I want to find which of 11 crystals of space group Fm-3m has a maximum zone-centre phonon frequency without LO shift of 637.44 cm⁻¹, within 30.00 cm⁻¹. I calculate the maximum zone-centre phonon frequency without LO shift for one candidate at a time with PBE in VASP.

The bulk modulus for every candidate is known from previous runs. Here they are:

| candidate | bulk modulus (GPa) |
|---|---|
| Mg7Mn | 38.15 |
| TiNiF6 | 88.76 |
| LiLaSn2O6 | 153.23 |
| ZrNiF6 | 84.29 |
| Cs2SnCl6 | 8.67 |
| Mg7Zr | 44.09 |
| AlMo3 | 215.05 |
| Cs2SnI6 | 6.95 |
| Nb3Mo | 192.75 |
| Cs2InAgBr6 | 21.73 |
| Na2TaNbO6 | 188.21 |

Previous results for crystals of space group Fm-3m link a higher bulk modulus with a higher maximum zone-centre phonon frequency without LO shift in most cases, and I choose the next candidate with that in mind.

The first candidate is Cs2SnI6, and its maximum zone-centre phonon frequency without LO shift comes out as 149.97 cm⁻¹.

Too low. I moved to LiLaSn2O6, whose bulk modulus is higher (153.23 GPa), and got 824.04 cm⁻¹.

A straight line through the last two results puts the target at a bulk modulus of about 112.74 GPa. Among those left, TiNiF6 comes nearest (88.76 GPa), and it gives 641.11 cm⁻¹.

Good enough: this crystal meets the target, and it took three runs.